The aim of this search is to identify, among 9 crystals of four elements, one whose effective hole mass equals 1.3 mₑ to within 0.1 mₑ. Each candidate was calculated individually with VASP at the PBEsol level.

Each candidate's minimum direct gap is already known from earlier calculations, and the values are tabulated as follows.

```
candidate          minimum direct gap (eV)
LaYAl2S6 (R32)                       1.343
YAl2GaN4 (Cm)                        2.658
Cs2CdPbI6 (Fm-3m)                    1.623
HfTi2SiC4 (P3m1)                     0.828
YAl4InN6 (Cm)                        2.240
Al4GaInAs6 (P3m1)                    0.616
Zn4CdSe3S2 (R3m)                     1.192
Al2InAsP2 (I-4m2)                    1.677
ScAl2GaN4 (P2/m)                     1.766
```

Among crystals of four elements, a larger minimum direct gap has in earlier results mostly gone with a larger effective hole mass. The selection of candidates was guided accordingly.

The first candidate is Zn4CdSe3S2, for which the effective hole mass comes out at 0.3 mₑ.

As the result falls short of the target, we turned to YAl4InN6, whose minimum direct gap is larger (2.240 eV). The calculated value is 1.3 mₑ.

This is the crystal sought, identified after two runs.